**Choosing one of the crystals that contain molybdenum by its formation energy**

The question here was which of the 13 crystals that contain molybdenum reaches a formation energy of -0.6630 eV/atom to within 0.0300 eV/atom. I used PBE+D3(BJ) in GPAW 26.7.0 and calculated the candidates one after the other. The following table shows the volume per atom of the candidates, as known from earlier calculations.

```
candidate   structure  volume per atom (Å³)
WMoTe4          P-6m2                  24.0
Mo2SeS3          Pmm2                  17.9
TaMoS4           C2/m                  18.0
MoS2         P6_3/mmc                  17.3
W2MoSnS8         P3m1                  18.4
Hf2WMoSe8        Pmm2                  21.6
PtMoSe4         P-6m2                  20.0
ReMo3Se2S6       P3m1                  17.6
WMoTe2S2         P3m1                  20.2
WMoS4            C2/m                  17.3
Mo2TeSe2S      P2_1/m                  20.6
ZrMoS4          P-6m2                  19.3
VMoSe2S2         P3m1                  18.1
```

Since earlier results for crystals that contain molybdenum show that a larger volume per atom mostly means a higher formation energy, I used the volume per atom to decide where to look next.

My first calculation was for WMoTe4, with a result of -0.1832 eV/atom. To bring the result down, I went to Mo2TeSe2S, which has a smaller volume per atom (20.6 Å³). Its result was -0.6482 eV/atom. This crystal is the one I was looking for, so the search ended there.